## Tuning the surface energy of Al3Cu2 (P-3m1) by changing the thickness of a film with (10-10) faces

In this example, the question is at which thickness of a film with (10-10) faces the surface energy of Al3Cu2 (P-3m1) reaches 1.455 J/m², within 0.004 J/m². To answer it, we run calculations with PBE in Quantum ESPRESSO. Before you choose, check which settings are available. The calculations exist only for 3.6, 7.2, 10.8 and 14.4 Å.

The first calculation, at 14.4 Å, gives 1.372 J/m². The first run already used a setting at the end of the range, and its value came out too low. That leaves only the settings on one side of it, so the next run uses 7.2 Å. It gives 1.394 J/m². We are moving the right way but have not arrived. A run further on, at 3.6 Å, gives 1.454 J/m². We are now within the tolerance, which ends the search after three runs.